Which strain along [11-20] under uniaxial stress brings the volume per atom of ZnS (R3m) to 19.689 Å³, within 0.006 Å³? Stillinger-Weber calculations in LAMMPS 22 Jul 2025 are made at several settings to find out. Runs are available only at -3.6, -2.4, -1.2 and 0 %.

Starting at 0 % gives a value of 19.749 Å³.

So far the value was too high. The next setting, −1.2 %, lies on the side indicated by the fact that stretching a crystal usually gives it more volume. Its result was 19.692 Å³.

This lies within the tolerance of the target, so the search ends.